A crystal with a chosen band gap among crystals of space group Cm

Which of 9 crystals of space group Cm has a band gap of 2.6 eV, within 0.1 eV? Runs with r2SCAN in the unnamed code test one candidate at a time. The candidates and their volume per atom, as known from earlier calculations, are as follows.

| candidate | volume per atom (Å³) |
|---|---|
| In2BAsP2 | 21.030 |
| MgAlGaO4 | 9.789 |
| Sr2Mg3CdBi2Sb2 | 31.282 |
| Si2GeSn3N8 | 10.982 |
| Ga6Sb3As2P | 25.289 |
| In6Sb3As2P | 31.285 |
| In6Sb3PN2 | 26.463 |
| Li3Al2GaO6 | 10.241 |
| Al6Sb3As2P | 25.595 |

The choice uses a trend seen before in crystals of space group Cm. Crystals of this kind with a larger volume per atom mostly have a smaller band gap. Run 1 is for Al6Sb3As2P. It gives 1.1 eV. The result is too low. Next is a crystal with a smaller volume per atom: Si2GeSn3N8, with 10.982 Å³. It gives 1.6 eV. Below the target. Next candidate: MgAlGaO4, with a smaller volume per atom of 9.789 Å³. Result: 4.0 eV. This is too high. The next choice is Li3Al2GaO6, whose volume per atom is larger, at 10.241 Å³. It gives 2.2 eV. Result: no match found. The target was 2.6 eV. The search rule and the completed runs place the expected volume per atom between 9.789 Å³ and 10.241 Å³. None of the remaining candidates falls in that interval. Closest value: 2.2 eV, for Li3Al2GaO6.